At which biaxial strain in the (0001) plane does the volume per atom of NiRu (R-3m) come to 12.72 Å³, within 0.03 Å³? This was determined from PBEsol calculations in VASP 6.6.1. It should be kept in mind that calculations are possible at 0, +1.2, +2.4 and +3.6 % and at no other settings.

Starting at 0 %, the result is 12.10 Å³. The value so far is too low. Since stretching a crystal usually gives it more volume, the next run uses +1.2 %, which gives 12.30 Å³. A straight line through the last two runs reaches the target at about +3.7 %. The nearest available setting is +3.6 %, which gives 12.72 Å³. That lies within the tolerance, and no further runs were needed.